## Screening crystals that contain germanium by longitudinal speed of sound

Here the question is which of 15 crystals that contain germanium reaches a longitudinal speed of sound of 2.225 km/s, within 0.100 km/s. We answer it by calculating one candidate after another with PET-OMat-S in UPET 0.3.1.

The table below lists the mean atomic mass of each candidate, which is already known.

\begin{tabular}{lrr}
\hline
candidate & structure & mean atomic mass (u) \\
\hline
SiGe4Sn5 & Cm & 91.22 \\
Ge2Pb5C3 & Imm2 & 121.73 \\
Li18Si3Ge5 & P3m1 & 22.01 \\
Ni8Si5Ge3 & Pm & 51.74 \\
Cr12CdHgGe2 & Fm-3 & 67.64 \\
Ni3PdSiGe3 & Pm & 66.06 \\
BeCu2GeTe3Se & P1 & 83.81 \\
Ti3Ir3Si2Ge & P-62m & 94.34 \\
GePb6C & Cm & 165.98 \\
Ti2TaNi2PdGe3 & Amm2 & 79.82 \\
TiTaSi2Ge2 & F222 & 71.71 \\
CoNi6IrSi4Ge4 & Pm & 62.89 \\
FeNiGe2 & P6/mmm & 64.95 \\
HfSi2GeO8 & Pmmm & 36.27 \\
Cu3Ge & Cu3Au type & 65.82 \\
\hline
\end{tabular}

The search draws on a trend among crystals that contain germanium: in earlier results, those with a higher mean atomic mass mostly show a lower longitudinal speed of sound. The first candidate is FeNiGe2, and its longitudinal speed of sound is 5.399 km/s. That is too high, so the next candidate has a higher mean atomic mass: GePb6C, at 165.98 u. It gives 2.155 km/s. The search therefore ends with this crystal, after two runs.